### Searching crystals that contain carbon for a target effective hole mass

Using PBEsol in Quantum ESPRESSO, we calculate the effective hole mass of candidates from a set of 15 crystals that contain carbon, one at a time, until one lies within 0.060 mₑ of 1.798 mₑ.

The table below lists the band gap of each candidate, taken from earlier calculations.

| candidate | structure | band gap (eV) |
|---|---|---|
| Mg3BeC2 | Pn-3m | 0.654 |
| LiCO2 | P2_1/c | 3.274 |
| ZrSi3C4 | Amm2 | 0.825 |
| ZrCO4 | I4_1/amd | 4.197 |
| AlC2N | P222_1 | 0.474 |
| SiGe3C4 | P-43m | 1.654 |
| SiCN2 | Pmn2_1 | 1.357 |
| Cs2PtC2 | P-3m1 | 1.145 |
| Li2CS3 | C2/c | 1.430 |
| Ca2CdC3N6 | C2/m | 2.925 |
| Li2P2C | I4/mmm | 0.893 |
| GaC2N | P222_1 | 0.627 |
| Cs4CuIrC4 | P-3m1 | 0.879 |
| ZrSi5C6 | P3m1 | 0.695 |
| Zr3SnC4 | P-43m | 0.312 |

Among crystals that contain carbon, a larger band gap mostly goes with a larger effective hole mass, according to earlier results. That helps us decide which candidate to try. Our first candidate, Cs4CuIrC4, gives an effective hole mass of 0.602 mₑ. Since the result is too low, the next candidate should have a larger band gap. We take Ca2CdC3N6 (2.925 eV) and get 1.060 mₑ. We are below the target. The next crystal, ZrCO4, has a larger band gap (4.197 eV) and gives 2.175 mₑ. Since the result is too high, the next candidate should have a smaller band gap. We take LiCO2 (3.274 eV) and get 1.765 mₑ. This crystal meets the target of 1.798 mₑ within the tolerance, so we stop after four runs.